At which strain along [111] under uniaxial stress does Cs2LiBiBr6 (Fm-3m) reach a volume per atom of 35.361 Å³, within 0.020 Å³? We answer that by running PBE+D3 calculations in SIESTA. We can only run it at -1, -0.5, 0, +0.5 and +1 %, so those are the settings to pick from.

First try: 0 %, which gives 35.520 Å³.

The value so far is too high, and we know that stretching a crystal usually gives it more volume. That points us to -0.5 %, which gives 35.436 Å³.

A straight line through the last two runs hits the target at about -0.95 %. The nearest setting we can use is -1 %, which gives 35.355 Å³.

This result meets the target within the tolerance, and with three runs made, we're finished.